The question here is which biaxial strain in the (001) plane gives TaFePb2O6 (P4/mmm) a maximum atomic spin moment of 2.88 μB, within 0.01 μB. It is answered by a series of LDA calculations in SIESTA. The atomic positions and cell shapes were optimized in advance with another method, PBEsol. Calculations are available only at the settings 0, +0.8, +1.6 and +2.4 %.

Starting at 0 %, the calculation produces 3.03 μB. First run: extreme setting, value too high. Only the settings on one side remain, so +0.8 % comes next. Result: 3.00 μB. The last run came closer but fell short, so the setting is moved further, to +2.4 %. This gives 2.88 μB. That result is within the tolerance, and the search is complete after three runs.